## Mg2TiGeO6 (R3): adjusting strain along [0001] under uniaxial stress to reach a given transverse strain

At what strain along [0001] under uniaxial stress does the transverse strain of Mg2TiGeO6 (R3) reach 0.17 %, within 0.02 %? We answer this with MACE-MPA-0+D3(BJ) calculations in MACE. Only -1, -0.5, +0.5 and +1 % can be used as settings for the runs.

The run at −0.5 % comes out at 0.09 %.
So far the result is too low, and a crystal that is stretched in one direction usually shrinks across it. That points to −1 %, which gives 0.18 %.
That meets the tolerance, and the search finishes after two runs.